The question here is at which share of Ti replaced by Nb the maximum zone-centre vibration frequency of TiB2 (P6/mmm) reaches 852.8 cm⁻¹, within 10.0 cm⁻¹. We answer it with PET-OMAD-S calculations in UPET 0.3.1. The available settings are 0, 33.3, 66.7 and 100 %, and no others can be run.

The first result, at 0 %, is 899.2 cm⁻¹. With the first run at one end of the range and its value too high, the remaining choices all lie on one side. Running 66.7 % gives 830.2 cm⁻¹. From a straight line through the last two points, the target should be at roughly 45 %. At 33.3 %, the nearest setting, we get 881.6 cm⁻¹. The search ends without a match. The target of 852.8 cm⁻¹ lies between the results for 33.3 % and 66.7 %, which are neighbouring settings, but neither result is within the tolerance. The closest is 66.7 % with 830.2 cm⁻¹. A straight line between the two results would reach the target at about 52 %.